For InBiS3 (R3m), we searched for the share of S replaced by Te that brings the band gap to 0.32 eV, allowing a deviation of 0.05 eV, using rVV10 as implemented in the unnamed code. Runs are available at 0, 33.3, 50 and 100 % and at no other settings.

A first run at 100 % returns 0.00 eV.

Because the first run was already at a limit of the range and came out too low, the remaining choices all fall on one side. 50 % was next in line and produced 0.31 eV. That result lies within the tolerance, and no further runs were needed. The search took two runs in total.